The mean nearest-neighbour distance of NiRu3 (Pmmm) as a function of biaxial strain in the (001) plane

This section determines the biaxial strain in the (001) plane at which the mean nearest-neighbour distance of NiRu3 (Pmmm) reaches 2.5392 Å, within 0.0020 Å. The answer is obtained from PBEsol calculations in GPAW 26.7.0. The available runs are restricted to the settings -1, 0, +1 and +2 %.

A first calculation at 0 % gives 2.5526 Å.

The result lies above the target. To establish the direction, a second calculation is carried out at +2 %, which yields 2.5246 Å.

From the last two runs, a linear estimate puts the target at approximately +1.0 %. The next run is therefore at +1 %, the nearest setting available, and gives 2.5383 Å.

The value is within the tolerance of the target, so the search stops here, after three runs in total.